To identify which of 12 crystals that contain cadmium has a band gap of 1.68 eV, within 0.10 eV, candidates are calculated singly with PBEsol in the unnamed code. Previously calculated values of mean nearest-neighbour distance are as follows.

\begin{tabular}{lrr}
\hline
candidate & structure & mean nearest-neighbour distance (Å) \\
\hline
Mg2CdHg2Te5 & C222\_1 & 2.797 \\
Ca2CdO3 & P-3m1 & 2.358 \\
Cd3SnTe2S2 & P4/mmm & 2.829 \\
HfCd3 & I4/mmm & 3.041 \\
Mn3Cd2Re3Ge4 & Cmmm & 2.551 \\
K2ZnCdAs2 & P-6m2 & 2.861 \\
BaCd & CsCl type & 3.594 \\
Ti2ZnCdO6 & R3 & 1.921 \\
Zn2CdTe3 & P3m1 & 2.658 \\
BeCd5Se3S3 & P3m1 & 2.456 \\
MgZn3Cd2O6 & Cm & 1.995 \\
CaMgCdO3 & C2/m & 2.128 \\
\hline
\end{tabular}

Earlier results for crystals that contain cadmium show that a larger mean nearest-neighbour distance mostly comes with a smaller band gap. This trend guides the choice of candidates.

First, Cd3SnTe2S2 is calculated. Its band gap is 0.00 eV. With the result too low, the search turns to a smaller mean nearest-neighbour distance. CaMgCdO3, with 2.128 Å, gives 1.70 eV. This matches the target within the tolerance, so this crystal is the one sought.